### Share of Os replaced by Ru needed to reach a target transverse speed of sound in Al2Os (I4/mmm)

Using PBEsol in VASP 6.6.1, we determine at which share of Os replaced by Ru the transverse speed of sound of Al2Os (I4/mmm) comes to 4.02 km/s, within 0.03 km/s. The runs were limited to 0, 25, 50, 75 and 100 %, and any answer has to be chosen from among these settings.

The search starts at 100 %, and the value there is 4.55 km/s. The search began at one boundary of the settings, where the value proved too high. Moving to the only side left, it tries 75 % and finds 4.34 km/s.

The last step went the right way but not far enough, so the next run goes further, to 50 %. It gives 4.16 km/s. A linear estimate from the last two results puts the target near 31 %. We run the closest available setting, 25 %, and obtain 4.03 km/s. The value is within the tolerance, which completes the search after four runs.